For In4Se3S (single layer), the question is which biaxial strain in its plane yields a minimum direct gap of 1.898 eV within 0.020 eV. Calculations with HSE06@PBE, carried out in GPAW, provide the answer. Structural relaxation had been carried out beforehand with r2SCAN, and these structures were used without change. Calculations are available only at the following settings: 0, +0.8, +1.6 and +2.4 %.

We begin at +0.8 %, where the calculation yields 2.197 eV. Being above the target, this result calls for a second run to fix the direction. At +2.4 %, the value is 1.900 eV. That result is close enough to the target, so no further runs are needed. In total the search took two runs.